The question is at which pressure the Fermi velocity of Li2AgSn (F-43m) reaches 11.317 ×10⁵ m/s, within 0.070 ×10⁵ m/s. Calculations with RPBE in PySCF 2.15.1 answer it. All structures used here had previously been relaxed with PBEsol. Calculations are available only at 0, 5, 10 and 20 GPa.

The first run, at 0 GPa, gives 10.503 ×10⁵ m/s. The first run, at the extreme end of the available settings, gives a value below the target, so only the settings on one side remain. The next is 10 GPa, which gives 11.344 ×10⁵ m/s. This is close enough to the target, and two runs suffice.